### Locating the strain along [0001] under uniaxial stress at which AlGaBi2 (P3m1) attains a given volume per atom

Using the unnamed code with PBEsol, we determine the strain along [0001] under uniaxial stress at which the volume per atom of AlGaBi2 (P3m1) comes to 31.566 Å³, allowing a tolerance of 0.020 Å³. Runs are limited to -2.4, -1.6, -0.8 and 0 %, and no intermediate settings are available.

A first calculation is made at 0 % and gives 31.854 Å³. Physically, stretching a crystal usually gives it more volume. As the value so far is too high, the next run was made with -1.6 %, which yields 31.568 Å³. The target value is thus reached within the tolerance, and the search ends at this point.